### Identifying a crystal of suitable transverse speed of sound among crystals of three elements

Among 10 crystals of three elements, the aim is to find one whose transverse speed of sound equals 1.457 km/s to within 0.080 km/s. Candidates are calculated one after another with SevenNet-0 in SevenNet 0.13.0.

For all candidates, the mean atomic mass is already available, as listed below.

```
candidate,structure,mean atomic mass (u)
Sc3C2I,P-3m1,47.63
AlPtMo6,Pm-3,99.72
ZrHf3Se8,Pmm2,104.87
Fe3Co2Ni7,P-4m2,58.02
Cu4ICl3,P-43m,60.93
HfMoO4,P2_1/c,56.41
Mo2AsP,Pmn2_1,74.45
AlB4N5,R3m,14.03
ZnSiO3,Ibam,28.29
HfNiSi,half-Heusler,88.42
```

Within crystals of three elements, earlier results link a higher mean atomic mass to a smaller value of transverse speed of sound in most cases. The candidates are chosen accordingly. The calculation for HfNiSi, taken first, yields 2.236 km/s. Too high a value calls for a higher mean atomic mass, so AlPtMo6 (99.72 u) follows. It gives 2.845 km/s. Against the rule of thumb, the result for AlPtMo6 lies further from the target. The mean atomic mass alone does not determine the outcome, so the search proceeds. To bring the value down, the next candidate is ZrHf3Se8, with a higher mean atomic mass of 104.87 u. Its result is 1.525 km/s. This crystal fulfils the condition, which concludes the search.